Finding the biaxial strain in the (001) plane that gives Rh (fcc) the wanted density

We seek the biaxial strain in the (001) plane at which Rh (fcc) attains a density of 12.9 g/cm³ to within 0.1 g/cm³, determining it through r2SCAN calculations in the unnamed code. Because runs can be performed only at -3, -2, -1 and 0 %, the discussion that follows is confined to these settings.

Starting at 0 %, one obtains 12.5 g/cm³. The result so far was too low, and since stretching a crystal usually lowers its density, the next run used -2 %, which gave 12.7 g/cm³. Since the change so far is in the right sense but too small, the calculation is repeated further along at -3 % and yields 12.9 g/cm³. Since this meets the target of 12.9 g/cm³ within the tolerance, the search ended here, having required three runs in all.